Films with (11-20) faces: which one has the wanted ionisation energy

We look for an ionisation energy of 5.02 eV, within 0.04 eV, among 10 films with (11-20) faces. One crystal is calculated at a time. The method is PBEsol, and the program is the unnamed code. For reference, the table gives the band gap of all candidates. The numbers are from earlier calculations.

```
candidate             crystal structure                     film  band gap (eV)
Zn3HgS4(11-20)                     P3m1                    5.8 Å          2.102
Mg2ZnCdO4(11-20)                   P3m1                    6.7 Å          1.631
In4AsP3(11-20)                      R3m                    8.4 Å          1.160
Si2Ge3C(11-20)                     P3m1                    3.7 Å          0.453
AmRbO2F2(11-20)                    R-3m                    4.2 Å          0.213
In20As3P15N2(11-20)                   –   10 Å, N at the surface          0.761
AlInSbAs(11-20)                    P3m1                    4.3 Å          1.653
Ga4InP5(11-20)                      R3m                    5.9 Å          0.381
Ga2In2AsN3(11-20)                   R3m                    7.1 Å          0.376
In20Sb2As3P15(11-20)                  –  10 Å, Sb at the surface          0.892
```

The choice of candidate relies on earlier results for films with (11-20) faces. In those results, the ionisation energy is mostly higher where the band gap is larger.

The first crystal tried is Mg2ZnCdO4(11-20), with an ionisation energy of 5.70 eV. This lies above the target. Next is In20Sb2As3P15(11-20), whose band gap is smaller, at 0.892 eV. Its result is 5.02 eV. This crystal is the one that was searched for.